This section looks for a crystal among 8 crystals of two elements whose volume per atom is 9.8 Å³, within 0.9 Å³. Candidates are calculated one after another with TPSS in VASP. For each candidate, the table gives the mean atomic mass, which is known beforehand.

| candidate | structure | mean atomic mass (u) |
|---|---|---|
| FeO | rock salt | 36 |
| NdTe | rock salt | 136 |
| AgI | wurtzite | 117 |
| BAs | zinc blende | 43 |
| CoIr | WC type | 126 |
| ZnS | wurtzite | 49 |
| GaN | wurtzite | 42 |
| PtTe | zinc blende | 161 |

Earlier results for crystals of two elements show that those with a higher mean atomic mass mostly have a larger volume per atom. This guides the choice of candidates.

1. A first calculation for GaN yields a volume per atom of 11.6 Å³.
2. The result exceeds the target. Moving to a lower mean atomic mass, the next candidate is FeO (36 u), which gives 9.8 Å³.

With this result, the search has found its crystal.